## Screening crystals of four elements for a specified band gap

Which of 12 crystals of four elements has a band gap of 3.310 eV, within 0.200 eV? To find out, the band gap was calculated for one candidate after another with LDA in ABINIT. The crystal structures had already been relaxed with PBEsol before these calculations were done. The mean atomic mass was already available for all the candidates and is listed below.

```
candidate           mean atomic mass (u)
Li2TiGeO5 (P4/nmm)                 23.82
Ba2ZrHfO6 (Fm-3m)                  64.04
GaInBSb3 (P3m1)                    93.44
Zr3Hf3CN5 (P2/m)                   74.27
KScTi2O6 (Pmm2)                    27.58
ReW2S6O3 (Cmmm)                    66.19
Al2GaB5N8 (Pm)                     18.11
GaSb2AsP2 (I-4m2)                  75.02
CaZr2PbO6 (Pmm2)                   52.57
NaInSi2O6 (C2/c)                   29.00
Al2GaInN4 (I-4)                    36.82
Sc2SiGeO7 (Cm)                     27.51
```

The choice of candidates was guided by earlier results for crystals of four elements, in which a higher mean atomic mass is mostly accompanied by a smaller band gap. The search started with GaInBSb3, giving a band gap of 0.000 eV. The value is below the target, so the next candidate has a lower mean atomic mass. This is CaZr2PbO6 (52.57 u), which gives 3.266 eV. Since this is within the tolerance, the search ended here with the crystal that was being looked for, having needed two runs.